This entry tracks the search for the strain along [010] under uniaxial stress that brings the volume per atom of Al3As2P (Imm2) to 21.931 Å³, within 0.020 Å³, using PET-OMAD-S calculations in UPET 0.3.1. We only have calculations at -2, -1, 0, +1 and +2 %, so those are the settings to choose from.

We start at 0 %, which gives 22.028 Å³.

The value so far is too high. Since stretching a crystal usually gives it more volume, the next setting to try is −1 %, which gives 21.924 Å³. That counts as a match for the target, and the search ends here after two runs.